Which of 14 crystals of three elements has a volume per atom of 10.0 Å³, within 0.7 Å³? I calculate the volume per atom one candidate at a time with PBE in VASP.

Known values of the mean atomic mass for the candidates:

\begin{tabular}{lrr}
\hline
candidate & structure & mean atomic mass (u) \\
\hline
LaInAu & P-62m & 150.2 \\
Rb4SnS4 & P-43m & 65.4 \\
Mn3Fe3Pt2 & P-4m2 & 90.3 \\
Zr2V3N5 & R-3m & 40.5 \\
BaTiO3 & cubic perovskite & 46.6 \\
LaAsO3 & P2\_1/m & 52.4 \\
AlCu2Ru & R-3m & 63.8 \\
SrAl3Ga & Cmmm & 47.7 \\
MgSn2O3 & P3m1 & 51.6 \\
Cr2NiP & I-4 & 48.4 \\
HfNb5N6 & C2/m & 60.6 \\
AlNiAg & I4mm & 64.5 \\
Al6CuRu2 & C2/m & 47.5 \\
GdHgPb & P6\_3/mmc & 188.3 \\
\hline
\end{tabular}

Guide for the choice: in earlier results for crystals of three elements, crystals with a higher mean atomic mass have mostly had a larger volume per atom.

The first candidate is Al6CuRu2, and its volume per atom comes out as 14.2 Å³. That is too high, so I turn to a crystal with a lower mean atomic mass: Zr2V3N5, at 40.5 u. It gives 10.1 Å³. It matches the target of 10.0 Å³, and I stop after two runs.